## Cd4HgSe4S (R3m): setting the lattice parameter c by changing the pressure

At which pressure does the lattice parameter c of Cd4HgSe4S (R3m) reach 51.5854 Å, within 0.0800 Å? Calculations with Stillinger-Weber in LAMMPS answer this. Only the values 0, 2, 4 and 6 GPa can be sampled in the calculations.

The search begins at 0 GPa, which gives 52.1661 Å.
The value is too high at this point. We moved to 4 GPa, since pressure usually shortens the lattice parameters. The new value is 51.0302 Å.
From a straight line through the last two points, the target lies at about 2.0 GPa. The run at 2 GPa gives 51.5690 Å.
This meets the target of 51.5854 Å within the tolerance. The search ends.